Here the goal is a maximum zone-centre phonon frequency without LO shift of 346.37 cm⁻¹ for ScS (rock salt), to within 2.00 cm⁻¹, by adjusting the pressure. I did the calculations with PET-OMAD-S in UPET. For this I'm restricted to runs at 0, 2.5, 5 and 7.5 GPa.

First I tried 0 GPa. That gives 331.96 cm⁻¹. A run at one limit of the range gave a value that is too low. The search can only move inward from there. Next comes 5 GPa, with a result of 359.27 cm⁻¹. Fitting a straight line to the last two points puts the target near 2.6 GPa, so I ran the closest available setting, 2.5 GPa, and got 345.54 cm⁻¹. That falls inside the tolerance, and the search took three runs in total.